At what biaxial strain in the (100) plane does the density of YC2 (I4/mmm) come to 4.273 g/cm³, within 0.010 g/cm³? Calculations with MACE-MPA-0 in MACE 0.3.16 will settle this. It is worth stating the constraint explicitly: the only settings available for runs are 0, +1, +2 and +3 %.

We begin at 0 % and obtain 4.476 g/cm³. The value so far is too high. Since stretching a crystal usually lowers its density, the next setting should lie on the side this indicates, and so we take +1 %, which gives 4.409 g/cm³. A linear estimate from the last two runs puts the target at roughly +3.0 %. The nearest setting is +3 %, which gives 4.276 g/cm³. That lies within the tolerance of the target, so the search ends here.